## Tuning the change in volume per atom of ZnCrFeHg (P4mm) through the pressure

Question: at which pressure does the change in volume per atom of ZnCrFeHg (P4mm) reach -4.414 %, within 0.200 %? Calculations with PBEsol in VASP answer it. The only available settings are 2, 4, 6 and 8 GPa.

First run at 8 GPa: -5.771 %.
The opening run took the outermost setting and fell short of the target. This leaves a single direction open. Moving to 4 GPa gives -3.110 %.
A straight line through the last two runs reaches the target at about 6.0 GPa. The nearest available setting, 6 GPa, gives -4.516 %.
This is within tolerance of the target, so the search ends.